The task is to find, among 13 crystals that contain zirconium, one with an effective hole mass of 0.592 mₑ, within 0.040 mₑ. Candidates are calculated one by one with r2SCAN in VASP. These calculations start from structures already relaxed with PBEsol.

Below are the candidates with their band gap, taken from earlier calculations.

| candidate | structure | band gap (eV) |
|---|---|---|
| ZrSnPb2O6 | Cm | 3.03 |
| ZrHf2O6 | P-3m1 | 4.11 |
| La2ZrPbO6 | P2_1/c | 1.29 |
| ZrTiPb2O6 | Amm2 | 2.63 |
| ZrHfSi2O8 | Amm2 | 3.56 |
| ZrSO | P2_13 | 2.84 |
| ZrHfSi2O8 | I-4 | 4.92 |
| ZrSnPb2O6 | Pmm2 | 2.78 |
| Sr3ZrTi2O9 | P-3m1 | 2.68 |
| CaZrTiPbO6 | Pm | 3.31 |
| ZrTiSnPbO6 | Imm2 | 1.90 |
| Zr2HfTiS4O4 | C2 | 0.84 |
| ZrSi2SnO8 | Immm | 3.15 |

Earlier work on crystals that contain zirconium links band gap to effective hole mass. A larger band gap mostly comes with a larger effective hole mass. The choice of candidates follows this.

For the first candidate, ZrHfSi2O8 (Amm2), the effective hole mass is 1.493 mₑ.

This is too high. The next candidate should have a smaller band gap. ZrTiSnPbO6, at 1.90 eV, gives 0.588 mₑ.

This is within the tolerance. The search is complete.